At which biaxial strain in the (0001) plane does the in-plane stress of WMoTe4 (P-3m1) reach -1.661 GPa, within 0.200 GPa? I answer this with rev-vdW-DF2 calculations in VASP 6.6.1. I can give results for -1.5, -0.75, +0.75 and +1.5 % only, since these are the settings at which runs are possible.

I start at +0.75 %, which gives 1.102 GPa.

The value so far is too high. Since more stretching needs more tensile stress, I moved to -0.75 %, which gave -1.179 GPa.

That moved in the right direction but fell short, so the next run is at -1.5 %, further on, with -2.420 GPa.

No setting meets the tolerance. The target of -1.661 GPa lies between the results for -1.5 % and -0.75 %, which are neighbours, but neither is close enough. The closest is -0.75 % with -1.179 GPa, and a straight line between the two results reaches the target at about -1.04 %.